# Dependence of the volume per atom of Ga3InSe3S (P3m1) on biaxial strain in the (0001) plane

For Ga3InSe3S (P3m1), the biaxial strain in the (0001) plane is sought at which the volume per atom comes to 24.912 Å³, with a tolerance of 0.060 Å³. The runs are vdW-DF-cx calculations performed in SIESTA 5.4.2. The set of settings at which runs are possible is limited to -1, 0, +1 and +2 %.

At 0 %, the first calculation yields 25.069 Å³.

The current value is too high. It is known that stretching a crystal usually gives it more volume. The search therefore moves to -1 %, which yields 24.744 Å³.

Between -1 % and 0 %, two neighbouring settings, the result passes through the target value of 24.912 Å³, yet neither setting gives a result within the tolerance. 0 % is the closer of the two, with 25.069 Å³. By linear interpolation, the target would be reached at about -0.5 %.